## A search over pressure for a target lattice parameter b of Ti3WO8 (P2/m)

We determine the pressure for which the lattice parameter b of Ti3WO8 (P2/m) equals 2.895 Å within 0.001 Å, and we do so by running PET-MAD-S 1.6 calculations in UPET. The calculations are possible at 0, 2.5, 5 and 7.5 GPa and at no other setting.

We begin with a run at 0 GPa, which gives 2.911 Å.
The current value is too high, and pressure usually shortens the lattice parameters. The next setting is therefore 5 GPa. It returns 2.895 Å.
This meets the target of 2.895 Å within the tolerance, and the search finishes after two runs.